Finding a crystal with a chosen maximum zone-centre phonon frequency without LO shift among crystals of space group P6_3/mmc

Which of 14 crystals of space group P6_3/mmc had a maximum zone-centre phonon frequency without LO shift of 158.11 cm⁻¹, within 20.00 cm⁻¹? To find out, we calculated the maximum zone-centre phonon frequency without LO shift of one candidate at a time, using r2SCAN in the unnamed plane-wave code.

For each candidate, the volume per atom was available from earlier calculations, and we gathered these values into the table below.

| candidate | volume per atom (Å³) |
|---|---|
| KTaO2 | 12.53 |
| Mn3Ir | 11.39 |
| TaMn2 | 12.83 |
| LiGePb | 22.48 |
| YAuO2 | 16.50 |
| Na3Sb | 29.13 |
| Ir2CS | 12.90 |
| ZrAs | 20.49 |
| Ti2SnC | 14.88 |
| YAgO2 | 16.49 |
| YCuO2 | 15.31 |
| NaIn2 | 26.40 |
| AlW2N | 12.76 |
| ThRh2 | 18.93 |

Among crystals of space group P6_3/mmc, a larger volume per atom had mostly gone together with a lower maximum zone-centre phonon frequency without LO shift in earlier results. This pattern helped us decide which candidate to try.

The first candidate was ZrAs, and its maximum zone-centre phonon frequency without LO shift came out as 259.76 cm⁻¹. The result was above the target. We therefore picked LiGePb, with a larger volume per atom of 22.48 Å³, and got 286.35 cm⁻¹. The result for LiGePb moved away from the target, against the rule of thumb. So the volume per atom was not all that mattered. We continued the search. We were above the target. Following the rule of thumb, we tried NaIn2, whose volume per atom of 26.40 Å³ is larger. The result was 158.75 cm⁻¹. Its result fell within the tolerance of the target, and we ended the search after three runs.